In this part we want to find the biaxial strain in the (110) plane at which the mean nearest-neighbour distance of BeTe (zinc blende) reaches 2.451 Å, within 0.001 Å. To answer this we ran calculations with PET-MAD-S 1.6 in UPET. Our choice was restricted to the settings we could actually run, which were 0, +1.2, +2.4 and +3.6 %.

We started at +3.6 % and got 2.473 Å. So far the value is too high. We know that stretching a crystal usually moves its atoms apart, so the next step was +2.4 %, which gave 2.466 Å. From a straight line through the last two runs we expect the target at about -0.2 %. The nearest setting is 0 %, giving 2.451 Å. This is close enough to 2.451 Å, and we are done after three runs.